The question is at which pressure the lattice parameter c of InI (Cmcm) reaches 4.49 Å, within 0.01 Å. I answered it with PBEsol calculations in VASP 6.6.1. Runs are limited to 0, 1, 2, 3 and 4 GPa, and no other settings are available.

The first run, at 0 GPa, gives 4.69 Å.

The value so far is too high. Since pressure usually shortens the lattice parameters, the next setting to try is 1 GPa, which gave 4.61 Å.

That moved the right way but not far enough, so the next run is further on, at 2 GPa. It gives 4.56 Å.

Going by a straight line through the previous two points, the target should be near 3.4 GPa. At 3 GPa, the nearest setting on offer, the result is 4.51 Å.

The value moved towards the target without reaching it, so 4 GPa, further along, is next. It comes out at 4.46 Å.

So the search ends without a match. The results for 3 GPa and 4 GPa bracket 4.49 Å, but both are outside the tolerance. The nearest is 3 GPa at 4.51 Å, and a linear interpolation suggests the target would be reached at about 3.4 GPa.